Selecting from crystals of space group Imm2 that contain phosphorus a crystal with a chosen Young's modulus

We now seek, among 10 crystals of space group Imm2 that contain phosphorus, a crystal with a Young's modulus of 248.77 GPa, allowing 8.00 GPa. The Young's modulus is obtained with PET-MAD-S 1.6+D3(BJ) in UPET for one candidate after another.

Earlier calculations give the formation energy of every candidate. These values are collected in the following table.

| candidate | formation energy (eV/atom) |
|---|---|
| Ta2Nb4AsP5 | -1.06 |
| In7P6N | -0.28 |
| Al3SbAsP | -0.46 |
| TaNbP2 | -1.11 |
| Ga3SbAsP | -0.35 |
| Al4GaP5 | -0.68 |
| In5As3P2 | -0.36 |
| In3SbAsP | -0.28 |
| In3AsP2 | -0.36 |
| AlGaIn6Sb6P2 | -0.22 |

Among crystals of space group Imm2 that contain phosphorus, a higher formation energy has mostly gone together with a lower Young's modulus in earlier results, and the search makes use of this.

The search starts with Al4GaP5. Its Young's modulus is 121.91 GPa. The result lies below the target. We therefore turn to a crystal with a lower formation energy, namely TaNbP2 (-1.11 eV/atom), and obtain 254.13 GPa. With this, the crystal that matches the target of 248.77 GPa has been found.